Goal: a band gap of 2.55 eV, within 0.20 eV, among 12 crystals that contain niobium. Candidates are run singly with HSE06 in VASP. Crystal structures were relaxed beforehand with PBE. Each candidate's mean atomic mass is known in advance:

| candidate | structure | mean atomic mass (u) |
|---|---|---|
| NbN | I4_1md | 53.5 |
| TaNbO5 | I4mm | 50.6 |
| KNbCu2Se4 | Ama2 | 71.9 |
| TaNbO5 | Amm2 | 50.6 |
| NbAg3O4 | C2/c | 60.1 |
| TaNbP2 | P1 | 84.0 |
| Ba2NbBiO6 | Fm-3m | 67.3 |
| TaNbN2 | Pc | 75.5 |
| Li2TaNbO6 | C2 | 38.4 |
| Li2TaNbO6 | C2/m | 38.4 |
| Sr4ScNbSe8 | C2/m | 80.0 |
| Li2TaNbO6 | R-3 | 38.4 |

In earlier results for crystals that contain niobium, the mean atomic mass and the band gap mostly move in opposite directions. A candidate with a higher mean atomic mass is therefore expected to have a smaller band gap.

Li2TaNbO6 (C2) is calculated first and gives 5.36 eV. The value is too high. NbAg3O4, whose mean atomic mass is higher at 60.1 u, gives 2.28 eV. Linear estimate: mean atomic mass near 58.2 u. The nearest remaining candidate, NbN at 53.5 u, gives 0.92 eV. NbN does not follow the rule of thumb. Its result moved away from the target, so mean atomic mass alone does not decide. To raise the value, TaNbO5 (I4mm) (mean atomic mass 50.6 u, so lower) is tried: 2.65 eV. This is close enough to 2.55 eV. The crystal sought has been found after four runs.